Which biaxial strain in the (010) plane brings the effective hole mass of NaO (Immm) to 2.892 mₑ? We accept results within 0.010 mₑ. Each run is done with VASP 6.6.1 at the PBE level. The list of possible settings is fixed: -3.6, -2.4, -1.2 and 0 %. Runs at other settings are not possible.

At 0 %, the first calculation gives 2.924 mₑ. The opening run used one end of the settings. Its value is above what we want. Only the settings on one side can help now. With -2.4 %, the result is 2.790 mₑ. The results at -2.4 % and 0 % bracket the target. We try -1.2 %, which lies in between. The result is 2.857 mₑ. The target of 2.892 mₑ lies between the results for -1.2 % and 0 %. These two settings are neighbours. Neither result falls within the tolerance. The nearest is 0 %, at 2.924 mₑ. A linear estimate puts the matching setting at about -0.6 %.

All runs from this page are collected here. They appear in the order they were made.

| strain (%) | hole mass (mₑ) |
|---|---|
| 0 | 2.924 |
| -2.4 | 2.790 |
| -1.2 | 2.857 |